This section searches for the strain along [1-100] under uniaxial stress that gives AlN (wurtzite) a band gap of 4.837 eV, within 0.010 eV, using r2SCAN in VASP. In this workflow the setting can take the values -1.2, 0, +1.2 and +2.4 % and nothing in between.

The first run, at 0 %, gives 4.938 eV. The value is too high. With only one run we cannot tell the direction, so we try -1.2 % next and get 5.026 eV. The linear estimate from the last two runs is about +1.4 %, so the next run is at +1.2 %, the nearest available setting. It gives 4.841 eV. That is close enough to 4.837 eV to fall within the tolerance, and the search stops after three runs.

The runs from this workflow are gathered in the table below, in the order of execution.

| strain (%) | band gap (eV) |
|---|---|
| 0 | 4.938 |
| -1.2 | 5.026 |
| 1.2 | 4.841 |